The aim is to find the biaxial strain in the (010) plane that brings the maximum atomic spin moment of Cr3Te4 (C2/m) to 3.29 μB, to within 0.01 μB. Calculations use PBE in the unnamed code. We can run at -3, -2, -1 and 0 % only.

At 0 %, the first result is 3.38 μB. Starting from an extreme setting left just one direction open once the first value proved too high. Next in line is −1 %, which yields 3.35 μB. The linear estimate from the last two runs is about −3.0 %. At −3 %, the nearest setting available, the result is 3.29 μB. The target of 3.29 μB is thus met within the tolerance after three runs.